Finding the biaxial strain in the (001) plane at which Nb6C5 (C2/m) reaches a target in-plane stress

Using PBEsol in GPAW, I look for the biaxial strain in the (001) plane at which Nb6C5 (C2/m) reaches an in-plane stress of 11.5 GPa, within 1.0 GPa. I can run calculations only at the following settings: -2.4, -1.2, +1.2 and +2.4 %.

My first run is at −2.4 %. It gives −13.3 GPa. My current result is too low, and more stretching needs more tensile stress. I therefore chose −1.2 % and obtained −6.3 GPa.

Drawing a straight line through the last two results puts the target near +1.9 %. At +2.4 %, the nearest setting, I obtain 11.1 GPa. That is within the tolerance, so the search ends here.